To find the pressure that brings the lattice parameter a of Al3NiPt (P3m1) to 4.013 Å (within 0.007 Å), I ran a series of CHGNet 0.3.0 calculations in the chgnet package. Keep in mind that I can only compute at 0, 4, 8, 12 and 16 GPa.

First I tried 0 GPa. That gives 4.147 Å. At this point the value is too high. Since pressure usually shortens the lattice parameters, I moved to 8 GPa, which gave 4.072 Å. The straight line through the last two results hits the target around 14.3 GPa. The closest setting is 16 GPa, and that gives 4.011 Å. Since this is within the tolerance, I ended the search here.